Among 8 crystals of space group P-6m2, I look for one with a density of states near the Fermi level of 0.46 states/eV per atom, within 0.01 states/eV per atom, calculating one candidate at a time with LDA in ABINIT 10.8.3. I relaxed the crystal structures beforehand with PBE, a different method from the one behind these values. The table below lists the mean atomic mass of each candidate, which is already known.

| candidate | mean atomic mass (u) |
|---|---|
| GaBC | 30.85 |
| NbMoN2 | 54.22 |
| TaMoN2 | 76.23 |
| TaNbN2 | 75.47 |
| WMoBr2N2 | 77.94 |
| SiBC | 16.97 |
| HfNbN2 | 74.85 |
| ZnBC | 29.40 |

Earlier results for crystals of space group P-6m2 show that those with a higher mean atomic mass mostly have a higher density of states near the Fermi level, and I use that to guide the choice. For ZnBC, the first candidate, the density of states near the Fermi level comes out at 0.26 states/eV per atom. The value is too low. Next is NbMoN2, with a higher mean atomic mass of 54.22 u, and it gives 0.46 states/eV per atom. That is within the tolerance, so this is the crystal the search was for.